The question is which of 12 crystals that contain lithium has a volume per atom of 27.54 Å³, within 0.80 Å³. It is answered by calculating the volume per atom of the candidates one by one, with PBE in VASP. Each candidate has a known mean atomic mass, and these values are listed in the following table.

\begin{tabular}{lr}
\hline
candidate & mean atomic mass (u) \\
\hline
LiH2 (Fddd) & 3.0 \\
LiZnF3 (P-6m2) & 25.9 \\
LiBH3 (Cm) & 4.2 \\
RbLi3Rh (Pm-3m) & 41.8 \\
Li2Si3 (C2/m) & 19.6 \\
SrLi6 (P-3m1) & 18.5 \\
Li2LuSe2Cl (P4/mmm) & 63.7 \\
LiSi2 (P6\_3/mmc) & 21.0 \\
Li2GeAs2 (I4/mmm) & 47.3 \\
Na3LiB5 (P-62m) & 14.4 \\
LiRe2H3 (P6/mmm) & 63.7 \\
LiHf3Si (Pm-3m) & 114.1 \\
\hline
\end{tabular}

From earlier results it is known that, for crystals that contain lithium, the volume per atom is mostly larger when the mean atomic mass is higher. This rule, which is limited to crystals that contain lithium, is followed here.

1. The first candidate is Na3LiB5, for which a volume per atom of 12.97 Å³ is obtained.
2. This result is too low, so a crystal with a higher mean atomic mass is chosen next: Li2LuSe2Cl, whose mean atomic mass is 63.7 u. It gives 28.06 Å³.

Since the result is close enough to the target, 27.54 Å³, this crystal is taken as the answer.